The aim here is to find the biaxial strain in the (0001) plane at which MnCdSe2 (R-3m) has a strain normal to the plane of 1.272 %, within 0.200 %, using PBEsol calculations in VASP 6.6.1. The permitted settings are fixed at -2.4, -1.2, +1.2 and +2.4 %, and no other values can be requested.

The search begins with a run at +2.4 %. The result is -2.348 %. Because a crystal that is stretched in a plane usually gets thinner across it and the current value is too low, the workflow selects +1.2 % as the next setting. It returns -1.183 %. A straight line through the last two runs reaches the target at about -1.3 %. The nearest available setting is -1.2 %, which gives 1.234 %. At -1.2 % the result, 1.234 %, lies within tolerance of the target of 1.272 %, and the search ends after three runs.